One candidate at a time, the minimum optical phonon frequency is calculated with LDA in CP2K until one of 10 crystals of space group P3m1 gives 185 cm⁻¹ within 2 cm⁻¹.

Earlier calculations give the following bulk modulus for the candidates.

```
candidate  bulk modulus (GPa)
In3SbP2                    60
AsTeI                      29
Al3As2P                    79
Zn2TeSe                    61
GaIn3Se4                   29
GaInSbN                    78
Ge2SnS3                    54
CuAsPCl                    52
Al3P2N                    105
GaAlN2                    202
```

For crystals of space group P3m1, bulk modulus and minimum optical phonon frequency have mostly risen together in earlier results: a higher bulk modulus, a higher minimum optical phonon frequency. Candidates are picked accordingly. First candidate: GaIn3Se4, with a minimum optical phonon frequency of 15 cm⁻¹. A higher bulk modulus should raise the result. Candidate GaAlN2 (202 GPa) gives 185 cm⁻¹. The target was 185 cm⁻¹, and this crystal meets it. Search stopped after two runs.